Calculations with SevenNet-l3i5 in SevenNet 0.13.0 were used to find the biaxial strain in the (001) plane at which Zn2Fe3Co3C2 (P4mm) has a volume per atom of 10.399 Å³, within 0.030 Å³. The calculations are limited to -2, -1, 0, +1 and +2 %.

A first calculation at 0 % yielded 10.631 Å³.

So far the result is too high. It is known that stretching a crystal usually gives it more volume. The search therefore moves to -2 %. There the value is 10.404 Å³. This lies within the tolerance of the target value. No further runs are needed.